### Crystals that contain tin with a chosen volume per atom

The aim is to find, among 14 crystals that contain tin, a crystal whose volume per atom is 11.495 Å³, to within 0.200 Å³. Candidates are calculated one after the other using GFN1-xTB in tblite 0.8.0. The table below gives the known mean atomic mass for each candidate.

| candidate | mean atomic mass (u) |
|---|---|
| Si7Sn3 (R3m) | 55 |
| Si5Sn3 (P-43m) | 62 |
| Ge6SnC (Pm) | 71 |
| Si7GeSn2 (Cm) | 51 |
| Si4GeSn (C222_1) | 51 |
| Si2Sn (Cm) | 58 |
| SiGe6Sn (Pm) | 73 |
| SiGeSn (Pmm2) | 73 |
| SiSn7 (P-43m) | 107 |
| Si5SnC6 (C2) | 28 |
| Si5GeSn2 (R3m) | 56 |
| Si4Sn (R3m) | 46 |
| Si6Ge5Sn (P31m) | 54 |
| Si5Sn (Amm2) | 43 |

The choice here is guided by earlier results for crystals that contain tin, where a higher mean atomic mass has mostly come with a larger volume per atom.

The search starts with Si2Sn, which gives 24.756 Å³. That is above the target. Next comes Si5SnC6, with a lower mean atomic mass of 28 u, and it gives 11.539 Å³. That matches 11.495 Å³ within the tolerance, so this crystal is the one sought, found after two runs.